### Finding the pressure that gives SrTiO3 (cubic perovskite) a wanted volume per atom

We look for the pressure that brings the volume per atom of SrTiO3 (cubic perovskite) to 11.48 Å³, allowing a deviation of 0.02 Å³. The runs are PBEsol calculations carried out in VASP. Here the available settings are 0, 1.5, 3, 4.5 and 6 GPa, and results exist for no others.

The first run, at 0 GPa, gives 11.83 Å³. As the value we have is too high, we use the fact that pressure lowers the volume per atom to decide where to go next. This points to 3 GPa, for which the calculation gives 11.64 Å³. Drawing a straight line through the last two results, we expect the target near 5.5 GPa. We therefore run at 6 GPa, the closest available setting, and obtain 11.47 Å³. With this result inside the tolerance, the search is finished.